Finding a crystal with a given Debye temperature among crystals that contain nitrogen

Among 13 crystals that contain nitrogen, we looked for a crystal whose Debye temperature came to 255 K, to within 10 K, running SevenNet-l3i5 in SevenNet for one candidate at a time.

The table below gave the mean atomic mass of each candidate, known before the search started.

```
candidate     structure  mean atomic mass (u)
CrMoN2            P-3m1                 43.99
YSc2N3           P2_1/m                 36.81
VCr2N3              R32                 32.83
ZrCrN2              P-6                 42.81
Y2ScInN4           R-3m                 49.20
Y2Sc3InN6          P3m1                 42.63
ZrTi2VN4           C2/m                 36.74
TaNbN2           P4/mmm                 75.47
CrMoN2               Cc                 43.99
AlGa3In2N6         P31m                 45.82
Mg4Zr2SiGeN8         P1                 30.78
ZrHfNb2VN5         Imm2                 57.65
AlGa4InN6            Cm                 42.06
```

For crystals that contain nitrogen, earlier results suggested that when the mean atomic mass was higher, the Debye temperature was mostly lower. That steered the choice. The first candidate was AlGa4InN6, and its Debye temperature came out as 559 K. The value was too high. Next came ZrHfNb2VN5, a crystal with a higher mean atomic mass (57.65 u), and it gave 439 K. With the result above the target, we chose TaNbN2, which had a higher mean atomic mass at 75.47 u, and got 253 K. So this crystal was the one, and the search ended.